At which thickness of a film with (010) faces does the density of states near the Fermi level of Pd5PtSi3 (Amm2) come to 0.213 states/eV per atom, within 0.003 states/eV per atom? Calculations with PBEsol, performed in the unnamed code, are used to answer this. Only the following settings can be evaluated: 5.6, 11.1, 16.7 and 22.2 Å.

The starting point is 11.1 Å. The result there is 0.270 states/eV per atom. With the value too high and only one run available, the correct direction is unknown. A run at 5.6 Å gives 0.305 states/eV per atom. As the last step went the wrong way, the next setting, 22.2 Å, is chosen on the other side. It gives 0.213 states/eV per atom. This satisfies the tolerance, and the search is concluded.

The table below lists each run described above, in the order performed.

| thickness (Å) | DOS within 0.2 eV of the Fermi level (states/eV per atom) |
|---|---|
| 11.1 | 0.270 |
| 5.6 | 0.305 |
| 22.2 | 0.213 |